Calculations with PET-OMat-S+D3(BJ) in UPET 0.3.1 are used to search 11 crystals that contain phosphorus. The target is a density of 5.0 g/cm³, with a tolerance of 0.1 g/cm³. One candidate is calculated at a time.

We already know the mean atomic mass of all candidates. It is listed below.

```
candidate          mean atomic mass (u)
AlBP2 (P-4m2)                      24.9
Al2GaP3 (Cm)                       36.1
BaNb2P2O11 (R-3m)                  35.1
B4Sb3P (P-43m)                     54.9
Al4SbAsP2 (Pm)                     45.8
Ga5SbAsP3 (P1)                     63.8
In4SbP3 (P-43m)                    84.2
Al2In2SbAsP2 (Pm)                  67.8
Hf4P4C (I4/mmm)                    94.4
Al4Sb3P (P-43m)                    63.0
Al4Sb2AsP (I-42m)                  57.2
```

Earlier results suggest a rule that holds for crystals that contain phosphorus. Where the mean atomic mass is higher, the density is mostly higher as well. We follow this rule in choosing candidates. We begin with AlBP2. The result is 2.7 g/cm³. Too low. We move to a higher mean atomic mass and select Ga5SbAsP3, with 63.8 u. There the value is 4.8 g/cm³. A straight line through the last two results puts the target at a mean atomic mass of about 67.5 u. Of the remaining candidates, Al2In2SbAsP2 comes nearest, at 67.8 u. It gives 4.4 g/cm³. Against expectation, Al2In2SbAsP2 moved away from the target. The mean atomic mass is a useful guide, but not a complete one. We proceed. As the result falls short of the target, In4SbP3, with a higher mean atomic mass of 84.2 u, is calculated next and gives 5.0 g/cm³. This crystal meets the requirement, and the search ends.